**Screening crystals of space group I-4 that contain oxygen for a target value of elastic constant C12**

Among 12 crystals of space group I-4 that contain oxygen, we look for one whose elastic constant C12 comes to 295 GPa within 9 GPa, calculating the elastic constant C12 with SevenNet-0 in SevenNet for one candidate after another. The table below gives the formation energy of every candidate, taken from earlier calculations.

```json
[
  {"candidate": "ZrHfGe2O8", "formation energy (eV/atom)": -2.5902},
  {"candidate": "HfZn4SiO8", "formation energy (eV/atom)": -2.1002},
  {"candidate": "SnSiO4", "formation energy (eV/atom)": -2.0965},
  {"candidate": "Cd4SiGeO8", "formation energy (eV/atom)": -1.6205},
  {"candidate": "ZnAgSbO4", "formation energy (eV/atom)": -1.0251},
  {"candidate": "Ti2SiGeO8", "formation energy (eV/atom)": -2.5027},
  {"candidate": "Mg4SiGeO8", "formation energy (eV/atom)": -2.5690},
  {"candidate": "SiGeO4", "formation energy (eV/atom)": -2.2425},
  {"candidate": "YTaSi2O8", "formation energy (eV/atom)": -2.9218},
  {"candidate": "ZnAgAsO4", "formation energy (eV/atom)": -1.1062},
  {"candidate": "Zr2HfSiO8", "formation energy (eV/atom)": -3.2456},
  {"candidate": "Zr2TiSiO8", "formation energy (eV/atom)": -3.1353}
]
```

Earlier results for crystals of space group I-4 that contain oxygen show that those with a higher formation energy mostly have a lower elastic constant C12. This guides the choice among the candidates.

1. For the first candidate, Ti2SiGeO8, the elastic constant C12 is found to be 212 GPa.
2. The value is below the target, and the next candidate is therefore Zr2TiSiO8, whose formation energy of −3.1353 eV/atom is lower. Its result is 185 GPa.
3. The result for Zr2TiSiO8 departs from the target, against the rule of thumb, which makes clear that the formation energy is not all that counts. The search proceeds nonetheless. As the last result is too low, we move to Zr2HfSiO8, whose formation energy is lower at −3.2456 eV/atom, and obtain 301 GPa.

With this value inside the tolerance, the crystal in question has been found.